We want the pressure at which NaLi2Sb (Heusler) has a volume per atom of 18.06 Å³. A deviation of up to 0.20 Å³ is acceptable. The calculations use PBEsol in VASP. The allowed settings are 0, 2.5, 5 and 7.5 GPa, and no others.

At 0 GPa, the calculation gives 19.43 Å³. We have a value that is too high. It is known that pressure lowers the volume per atom. That points the search toward 5 GPa. With 5 GPa we obtain 17.12 Å³. We draw a straight line through the last two results. It meets the target near 3.0 GPa. We run at 2.5 GPa, the closest setting, and get 18.10 Å³. This lies within the tolerance, so we are done.